**Determination of the share of Be replaced by Mn that yields a target Poisson's ratio in BeSe (zinc blende)**

The aim is to identify the share of Be replaced by Mn for which BeSe (zinc blende) exhibits a Poisson's ratio of 0.28 within 0.01. The calculations employ r2SCAN as implemented in VASP 6.6.1. Calculations could be carried out only at 0, 25, 50, 75 and 100 %.

The first run, at 50 %, gives 0.32.
The first value is above the target, and a single point cannot show the trend. A run at 25 % therefore follows, giving 0.28.
The result agrees with the target of 0.28 within the tolerance, which concludes the search.